This search asks at which biaxial strain in the (001) plane the density of WMoN2 (Cc) reaches 12.51 g/cm³, within 0.03 g/cm³. PBE calculations in VASP answer it. For this question, the data set offers runs at -3, -2, -1 and 0 % and nowhere else.

The search begins at −2 %, which gives 12.87 g/cm³. The value so far is too high. Since stretching a crystal usually lowers its density, the search moves to −1 %, which gives 12.68 g/cm³.

A straight line through the two latest runs hits the target at roughly −0.1 %. At 0 %, the nearest available setting, the result is 12.51 g/cm³. The result is close enough to the target, and no further run is needed.